The biaxial strain in its plane at which WMoTe4 (single layer) reaches a given mean nearest-neighbour distance

At what biaxial strain in its plane does the mean nearest-neighbour distance of WMoTe4 (single layer) come to 2.722 Å, within 0.001 Å? This is answered by calculations with PBEsol, carried out in the unnamed code. Calculations exist at 0, +0.8, +1.6 and +2.4 %. Settings in between were not run.

Starting at 0 %, the calculation gives 2.706 Å. So far the value is too low. It is known that stretching a crystal usually moves its atoms apart. This points to +1.6 % as the next setting, and the run there gives 2.716 Å. Drawing a straight line through the last two results puts the target near +2.56 %. The closest setting that can be used is +2.4 %, and it gives 2.722 Å. This meets the target of 2.722 Å within the tolerance. The search took three runs in total.